## Picking a crystal from sheets that contain selenium by its electron affinity

One of 12 sheets that contain selenium is wanted with an electron affinity of 3.2 eV, within 0.1 eV. Candidates are calculated one at a time with r2SCAN+D3(BJ), using VASP 6.6.1.

Each candidate's band gap has been calculated before, and those values are collected below.

```
candidate                       form  band gap (eV)
BiSb3Te3Se3                 2 layers          0.536
ScSiSe3                     4 layers          1.505
BiSbTe2Se                   3 layers          0.554
W2TeSe3                     2 layers          1.352
Ga3In3Se4S2             single layer          2.067
In6Te2Se3S                  2 layers          1.401
Mg2Al2Se5                   2 layers          1.949
HfTeSe       turned 180°, Se over Hf          0.169
Mo2Se3S                     2 layers          1.160
SnSe2        turned 180°, Se over Se          0.993
Nb3ReSe8                single layer          0.259
Ga2SeS                  single layer          2.680
```

In earlier calculations on sheets that contain selenium, a larger band gap has mostly been accompanied by a smaller electron affinity, which gives the search a sensible direction.

For HfTeSe, the first crystal tried, the result is 4.8 eV. Since the value is above the target, the search moves to a crystal with a larger band gap, namely Mg2Al2Se5 (1.949 eV), which gives 3.2 eV. Mg2Al2Se5 delivers 3.2 eV, within range of 3.2 eV, which brings the search to an end.